**Searching among crystals that contain gallium for a crystal with a target band gap**

The task is to find, among 10 crystals that contain gallium, one with a band gap of 0.72 eV ± 0.09 eV. Candidates are calculated one after another with r2SCAN in VASP. All calculations start from structures that were relaxed earlier with PBEsol. The table gives the known mean atomic mass of all candidates.

```
candidate       structure  mean atomic mass (u)
GaFe2Ru           Heusler                  70.6
Al2GaIn2N5           Imm2                  42.3
Ga2InN3            C222_1                  49.4
Sc2Al2GaInN6           C2                  34.4
AlGaIn2As4            R3m                  78.3
GaAuTeSe             P3m1                 118.3
Ga2InBN4               Pm                  40.1
GaInP2              P-4m2                  61.6
Al2Ga3Sb3P2          Imm2                  69.0
GaN           zinc blende                  41.9
```

Earlier results for crystals that contain gallium show that those with a higher mean atomic mass mostly have a smaller band gap. This guides the choice of the next candidate. Candidate 1 is AlGaIn2As4, giving 0.36 eV. The value is too low. We move to a lower mean atomic mass and take Al2Ga3Sb3P2 (69.0 u), which gives 0.70 eV. This crystal is the one that was looked for, so the search ends here.